### Locating the strain along [100] under uniaxial stress at which FeCoB (Amm2) attains a target density

For FeCoB (Amm2), we seek the strain along [100] under uniaxial stress that yields a density of 7.899 g/cm³ to within 0.009 g/cm³, by means of PBE calculations in VASP. The search is restricted to the discrete settings -3, -1.5, 0, +1.5 and +3 %.

The first calculation, at 0 %, gives 7.859 g/cm³. The result to date is too low. It is established that stretching a crystal usually lowers its density, so the search continues with -3 %, for which a value of 7.945 g/cm³ is obtained. The last two runs, joined by a straight line, indicate a setting of about -1.4 %. The nearest available choice is -1.5 %, returning 7.900 g/cm³. This value meets the target within the tolerance, and no further calculations are required.